The aim is to find the biaxial strain in the (0001) plane at which the mean nearest-neighbour distance of Ge2Sn (P3m1) comes to 2.5571 Å, within 0.0005 Å, using GFN1-xTB calculations in tblite. The accessible settings are limited to -2.25, -1.5, -0.75 and 0 %, and no intermediate values can be run.

At 0 %, the first run gives 2.5636 Å. At this stage the value is too high. Given that stretching a crystal usually moves its atoms apart, -1.5 % is the setting to try next, and it gives 2.5570 Å. The search is complete, since this value is within the tolerance.